Using PBE in Quantum ESPRESSO 7.5, we searched for the share of K replaced by Tl at which KCl (rock salt) has a band gap of 2.89 eV, within 0.10 eV. Only 0, 25, 50 and 100 % are available as settings for the runs.

The first run, at 25 %, gives 3.45 eV. The value is too high, and one run does not show which way to go. A run at 0 % gives 5.05 eV. The step was in the wrong direction. A run at 50 %, on the other side, gives 2.88 eV. The result is close enough to 2.89 eV, so no further runs were needed. An interpolation between the runs places exactly 2.89 eV at about 49.6 %.